# Matching the lattice parameter c of TaAl3 (I4/mmm) to a target by changing the pressure

Calculations with vdW-DF-C09 in SIESTA 5.4.2 are used to find at which pressure the lattice parameter c of TaAl3 (I4/mmm) comes to 8.53 Å, within 0.01 Å. Calculations can be done at 0, 4, 8 and 16 GPa only.

The search begins at 16 GPa, which gives 8.25 Å. The value so far is too low. Since pressure usually shortens the lattice parameters, the next setting is 8 GPa. It gives 8.38 Å. Drawing a straight line through the last two results gives about -1.2 GPa. At 0 GPa, the nearest setting, the result is 8.53 Å. This lies within the tolerance. The search stops here, after three runs.